Adjusting share of Na replaced by Rb to reach a target formation energy in NaO3 (I4/mcm)

Calculations at the SevenNet-l3i5 level in SevenNet 0.13.0 are used here to find at which share of Na replaced by Rb the formation energy of NaO3 (I4/mcm) equals −0.566 eV/atom, within 0.004 eV/atom. At present, the calculations can be carried out at 0, 25, 50, 75 and 100 % only.

The first run, at 100 %, gives −0.643 eV/atom. Too low at the extreme setting means the remaining settings are all on one side. The next run uses 75 % and returns −0.618 eV/atom. From the last two runs, a straight line puts the target at about 23 %. Closest to that is 25 %, with a result of −0.574 eV/atom. Not far enough yet. Continuing in the same direction to 0 % gives −0.564 eV/atom. This lies within the tolerance, so the search ends here.